Out of 12 films that contain silicon, which one has a density of states near the Fermi level of 0.371 states/eV per atom, within 0.020 states/eV per atom? We calculate density of states near the Fermi level one candidate at a time with PBEsol in VASP.

From earlier calculations we already know the mean nearest-neighbour distance for every candidate. The table lists them.

| candidate | crystal structure | film | mean nearest-neighbour distance (Å) |
|---|---|---|---|
| TiTaSi2(11-20) | P-6m2 | 4.4 Å | 2.550 |
| CoPtSi2(001) | P2_1 | 9.4 Å | 2.336 |
| PtSi(100) | Pnma | 11.2 Å | 2.392 |
| Pd6Si2Ge(10-10) | P-62m | 17.0 Å | 2.427 |
| ThPd2Si2(100) | I4/mmm | 6.3 Å | 2.539 |
| TiVSi2(010) | Cmmm | 4.2 Å | 2.514 |
| SiSn2(110) | – | 12 Å, Si at the surface | 2.816 |
| Ni2PdRuSi4(010) | – | 12 Å, Ru at the surface | 2.296 |
| TiSi(100) | Pnma | 12.9 Å | 2.448 |
| LuOs2Si2(100) | I4/mmm | 6.2 Å | 2.495 |
| PdSi(001) | Pnma | 6.1 Å | 2.409 |
| NiSi(001) | P2_13 | 6.7 Å | 2.300 |

In films that contain silicon, the trend from earlier results is that the density of states near the Fermi level is mostly higher where the mean nearest-neighbour distance is larger. We'll let that guide the choice.

We begin with TiTaSi2(11-20) and get a density of states near the Fermi level of 0.907 states/eV per atom. Too high. Next is Ni2PdRuSi4(010), whose mean nearest-neighbour distance is smaller at 2.296 Å, and it gives 0.388 states/eV per atom. This crystal fits, and the search ends after two runs.